The lattice parameter a of Sn (diamond) should come to 6.54 Å, within 0.01 Å. The question is which share of Sn replaced by Al achieves this. Runs with r2SCAN in the unnamed plane-wave code are used to find out. Only 0, 3.12, 6.25 and 12.5 % can be used. Other settings are not available for runs.

The first run is at 0 %. It gives 6.57 Å. Run one sat at the edge of the available settings. It came out too high. The remaining candidates all lie on one side. Next is 6.25 %. Its value is 6.51 Å. A straight line through the last two runs reaches the target at about 3.1 %. The nearest available setting is 3.12 %. It gives 6.54 Å. The result meets the target of 6.54 Å within the tolerance. The search stops after three runs.